**The biaxial strain in the (001) plane at which BaMnSb2 (I4/mmm) reaches a target mean nearest-neighbour distance**

We search for the biaxial strain in the (001) plane that sets the mean nearest-neighbour distance of BaMnSb2 (I4/mmm) to 3.0346 Å within 0.0020 Å. Each run uses PBEsol in VASP. Calculations are available only at 0, +1, +2 and +3 %.

The initial setting is +1 %. It yields 3.0084 Å.

The result to date is too low. The next step follows from the fact that stretching a crystal usually moves its atoms apart. Setting +2 % gives 3.0211 Å.

A straight line through the last two runs reaches the target near +3.1 %. The nearest available setting is +3 %. It gives 3.0341 Å.

The target, 3.0346 Å, is thus met within the tolerance. In total the search took three runs.